The aim is to find the pressure at which the volume per atom of Ni2PdRuSi2Ge2 (Pm) reaches 12.7 Å³, within 0.1 Å³. Calculations with PBE in the unnamed code are used. Only the settings 0, 5, 10 and 20 GPa are accessible to the calculations.

A first run at 0 GPa gives 14.0 Å³.

As the value is too high and pressure lowers the volume per atom, the next run uses 5 GPa. The result is 13.6 Å³.

A linear estimate from the last two runs gives about 16.2 GPa. The closest setting available is 20 GPa, which yields 12.6 Å³.

The result is within tolerance, which ends the search after three runs.